**Choosing the biaxial strain in the (0001) plane that gives LiYPCl (R3m) a wanted minimum direct gap**

The task is to find the biaxial strain in the (0001) plane that gives LiYPCl (R3m) a minimum direct gap of 3.223 eV. The result may differ from the target by 0.006 eV. Each run uses HSE06@PBE in GPAW 26.7.0. The crystal structures had been relaxed beforehand with a different method, PBE+D3(BJ). The available settings are limited to 0, +0.75, +1.5 and +2.25 %.

A first calculation at 0 % yields 3.164 eV. The first run was made at a setting at one end of the range, and its value was too low, so only settings on one side remain. The next run therefore uses +0.75 %, which gives 3.221 eV. The result falls inside the tolerance. The search is complete.